At which strain along [1-100] under uniaxial stress does the mean nearest-neighbour distance of GaIn5Se5S (P3m1) reach 2.6017 Å, within 0.0010 Å? Calculations with SevenNet-l3i5+D3(BJ) in SevenNet answer this question. At present, runs can be set up at -1.5, 0, +1.5 and +3 % only.

With the first setting, 0 %, the value is 2.6052 Å. Because stretching a crystal usually moves its atoms apart, a value that is too high calls for a move toward -1.5 %. The run there gives 2.5989 Å. The search ends without a match. Between -1.5 % and 0 %, which are neighbours among the available settings, the target of 2.6017 Å is bracketed, yet both results miss the tolerance. The nearer one belongs to -1.5 % (2.5989 Å), and linear interpolation puts the target at about -0.8 %.